The question is at which pressure the lattice parameter c of Al2CuIr (P4/mmm) reaches 5.9320 Å, within 0.0050 Å. This can be answered with calculations using PBE in Quantum ESPRESSO 7.5. Runs can be set up at 0, 2, 4 and 8 GPa, but not at any setting other than these.

The first calculation is at 0 GPa and yields 6.0394 Å. So far the result is too high, and because pressure usually shortens the lattice parameters, the search moves to 2 GPa. That run gives 6.0089 Å.

From a straight line through the two most recent results, the target should be at about 7.0 GPa. The run at 8 GPa, as close as possible to that, gives 5.9305 Å. That counts as a match for the target, and the search is finished after three runs.